**Finding the share of Pb replaced by Sn that sets the volume per atom of Pb2TeSe (P4/mmm)**

The target is a volume per atom of 32.1 Å³ for Pb2TeSe (P4/mmm), with a tolerance of 0.1 Å³. The share of Pb replaced by Sn is varied, and each setting is calculated with PBE in GPAW 26.7.0. Only the values 0, 25, 50, 75 and 100 % can be sampled in the calculations.

The starting point is 50 %. It gives 31.6 Å³. This is too low. One run does not show which way to go, so a second run is made at 0 %. It gives 32.7 Å³. A straight line through the last two runs reaches the target at about 27 %. The nearest available setting is 25 %, which gives 32.1 Å³. The result is within the tolerance, so the search stops. In total we made three runs.